## Finding a crystal with a given volume per atom among crystals that contain oxygen

We want a crystal with a volume per atom of 13.00 Å³, to within 0.20 Å³, from a list of 11 crystals that contain oxygen. The calculations, with PET-OMat-S in UPET 0.3.1, go one candidate at a time.

We already know the mean atomic mass of all candidates. The table lists it.

| candidate | structure | mean atomic mass (u) |
|---|---|---|
| HfFe2O4 | spinel | 50.6 |
| CrReW2O12 | I4/mmm | 49.9 |
| AlPO4 | Pnma | 20.3 |
| MoO3 | P2_1/c | 36.0 |
| ZrO2 | rutile | 41.1 |
| ZrTi3O8 | I-42m | 30.2 |
| GaBO3 | R-3c | 25.7 |
| SrCoO3 | cubic perovskite | 38.9 |
| LiCo2S2O2 | Cm | 31.6 |
| Li2IrO3 | C2/m | 42.3 |
| HfTiSi2O8 | P1 | 34.2 |

In earlier results for crystals that contain oxygen, the mean atomic mass and the volume per atom have mostly risen together, so that a higher mean atomic mass meant a larger volume per atom. The search follows this trend.

1. For Li2IrO3, tried first, the volume per atom is 13.23 Å³.
2. Too high, so we move to a lower mean atomic mass. The choice is ZrO2, whose mean atomic mass is 41.1 u, and its result is 13.08 Å³.

The target of 13.00 Å³ has now been reached closely enough, and this crystal ends the search after two runs.